Which share of Ni replaced by Rh brings the Grüneisen parameter of AlNi (CsCl type) to 2.112, within 0.009, was established by successive PET-OMAD-S calculations with UPET. Calculations are available only at 0, 25, 75 and 100 %, so the search is confined to these settings.

At 100 %, the initial run yields 1.919. With the first run placed at one end of the range of settings and its result too low, the remaining candidates all lay on one side, and the following run, at 75 %, gave 1.993. The straight line connecting the two latest results crosses the target at about 35 %, and the nearest available choice, 25 %, gives 2.079. A straight line through the last two results reaches the target at about 6 %. The nearest available setting is 0 %, which gives 2.108. This is close enough to the target of 2.112, and the search ended after four runs.